Out of 12 crystals of two elements, we want the one with a density of 5.86 g/cm³, within 0.20 g/cm³. Candidates are calculated in turn with BEEF-vdW, using VASP 6.6.1.

For all candidates the mean atomic mass is known in advance:

```
candidate    structure  mean atomic mass (u)
GaF        zinc blende                  44.4
SnO             P4/nmm                  67.4
HgSe       zinc blende                 139.8
TaSe2        CdI2 type                 113.0
Au2Pb      cubic Laves                 200.4
PbTe         rock salt                 167.4
SnSe2        CdI2 type                  92.2
Cu2O             Pn-3m                  47.7
TaS2         CdI2 type                  81.7
Mg3Sb2           P-3m1                  63.3
InAs          wurtzite                  94.9
CdO          rock salt                  64.2
```

In earlier results for crystals of two elements, the density was mostly higher where the mean atomic mass was higher. This tells us which candidate to try next. The first calculation, for HgSe, gives a density of 7.27 g/cm³. Too high. We move to a lower mean atomic mass and take TaSe2, with 113.0 u, which gives 7.90 g/cm³. TaSe2 broke the pattern and moved away from the target. Mean atomic mass is only a guide, and we continue the search. Since that is too high, we choose TaS2, with a lower mean atomic mass of 81.7 u, and obtain 6.42 g/cm³. Fit a straight line to the last two results and the target falls at a mean atomic mass of roughly 69.9 u. We take SnO, with 67.4 u, and get 5.67 g/cm³. This is the crystal we were after, found after four runs.